Exercise: find the biaxial strain in the (110) plane for which the mean nearest-neighbour distance of EuPd2Ge2 (P4/nmm) equals 2.665 Å to within 0.001 Å. We use PET-OMat-S, as implemented in UPET. Only the settings -1.5, -0.75, 0, +0.75 and +1.5 % are available for the calculations.

At 0 %, the calculation gives 2.681 Å. Physics helps here: stretching a crystal usually moves its atoms apart. The current value is too high. So we move to -0.75 %. Its result is 2.672 Å. We draw a straight line through the last two results. It meets the target near -1.33 %. We run at -1.5 %, the closest setting, and get 2.665 Å. This is within the tolerance. The search ends here.